### A search of crystals of two elements for a specified bulk modulus

We sought, among 12 crystals of two elements, a crystal with a bulk modulus of 54.65 GPa to within 7.00 GPa. Candidates were calculated one after another with MACE-MPA-0+D3(BJ) using MACE.

The mean nearest-neighbour distance of each candidate, known from earlier calculations, is listed in the following table.

| candidate | structure | mean nearest-neighbour distance (Å) |
|---|---|---|
| ZrO2 | P4_2/nmc | 2.09 |
| AgI | wurtzite | 2.81 |
| CO2 | Fd-3m | 1.36 |
| BP | wurtzite | 1.95 |
| SrO | rock salt | 2.58 |
| As2Te3 | C2/m | 2.76 |
| Mg2Si | antifluorite | 2.70 |
| AlAs | wurtzite | 2.46 |
| CdTe | P3_221 | 2.85 |
| GaP | zinc blende | 2.36 |
| HfO2 | P4_2/nmc | 2.06 |
| GeO2 | rutile | 1.89 |

Earlier results for crystals of two elements show that those with a larger mean nearest-neighbour distance mostly have a lower bulk modulus. This trend was used to guide the choice among the candidates.

For GaP, the first candidate, the calculation yields 82.90 GPa. Since the result is too high, AlAs, whose mean nearest-neighbour distance is larger at 2.46 Å, was calculated next, giving 90.38 GPa. The value for AlAs departs further from the target, against the expected trend, so the mean nearest-neighbour distance evidently does not determine the outcome alone. With the value above the target, the search moved to Mg2Si, a crystal with a larger mean nearest-neighbour distance (2.70 Å), which gives 55.52 GPa. This crystal thus satisfies the target of 54.65 GPa within the tolerance and is the one sought.